Looking for the strain along the line at right angles to a shortest lattice vector under uniaxial stress that puts the minimum direct gap of GaS (single layer) at 3.34 eV to within 0.01 eV, using HSE06@PBE calculations in GPAW. All geometries had been relaxed with PBE before this step. The available settings are limited to -0.8, 0, +0.8 and +1.6 %, and the answer must be sought among these.

Starting point 0 %, result 3.42 eV. That is too high, and one run doesn't show which way to go, so we tried -0.8 % next. It gives 3.50 eV. The linear estimate says about +0.80 %. We ran the nearest available setting, +0.8 %, and got 3.34 eV. That is within the tolerance, so the search stops here after three runs.